Search among 11 crystals of two elements for a cohesive energy of 1.731 eV/atom, tolerance 0.100 eV/atom. Method: Hartree-Fock in VASP 6.6.1, one candidate per run. All geometries come from a prior relaxation with r2SCAN+rVV10.

The search starts from the known mean atomic mass of each crystal, listed here.

| candidate | mean atomic mass (u) |
|---|---|
| PbS (Cmcm) | 119.6 |
| BN (P-6m2) | 12.4 |
| CO2 (Pbcn) | 14.7 |
| PbO (P4/nmm) | 111.6 |
| BN (zinc blende) | 12.4 |
| MoSe2 (R3m) | 84.6 |
| MgC2 (rutile) | 16.1 |
| CO2 (rutile) | 14.7 |
| BP (P6_3/mmc) | 20.9 |
| CO2 (P4_2/mnm) | 14.7 |
| BN (wurtzite) | 12.4 |

The choice follows a trend seen in earlier results. For crystals of two elements, those with a higher mean atomic mass mostly have a lower cohesive energy. First candidate: PbO. Its cohesive energy is 1.917 eV/atom. Too high, so we look for a higher mean atomic mass. PbS has 119.6 u. It gives 1.742 eV/atom. At 1.742 eV/atom, PbS is close enough to 1.731 eV/atom. The search ends after two runs.